**Finding a crystal with the required Young's modulus among crystals of space group P-42m**

We seek, among 12 crystals of space group P-42m, one with a Young's modulus of 125.8 GPa (tolerance 4.0 GPa). Candidates are calculated one by one with MACE-MPA-0 in MACE 0.3.16. Earlier calculations give the volume per atom of each candidate, listed below.

```
candidate,volume per atom (Å³)
AlGaB2N4,8.34
ZrHf2NbO8,11.25
Al5Ga3Au4,18.95
CaBe6CdS8,17.66
AlIn6BN8,13.50
Zn4TeSeO2,18.17
ScIn6BN8,14.16
Ga2FeTe4,31.24
Si14GeC,19.08
Si6GeSn,22.54
AlGaIn2Sb4,32.84
Zn4TeSe2O,21.26
```

Among crystals of space group P-42m, a larger volume per atom has mostly gone with a lower Young's modulus in earlier results, and we use this to choose.

The calculation for Si6GeSn, taken first, gives 99.1 GPa. Since the value falls short of the target, we choose a smaller volume per atom: Si14GeC (19.08 Å³), which gives 108.8 GPa. A straight line through the last two results puts the target at a volume per atom of about 13.02 Å³. Of those left, AlIn6BN8 is nearest (13.50 Å³) and gives 151.0 GPa. From the last two results, a straight line places the target at about 16.83 Å³ in volume per atom. We take CaBe6CdS8 (17.66 Å³) and obtain 61.4 GPa. Linearly, the target corresponds to a volume per atom of about 14.67 Å³. Among the remaining crystals, ScIn6BN8, with 14.16 Å³, is nearest. It gives 128.6 GPa. We have found the crystal matching 125.8 GPa, after five runs.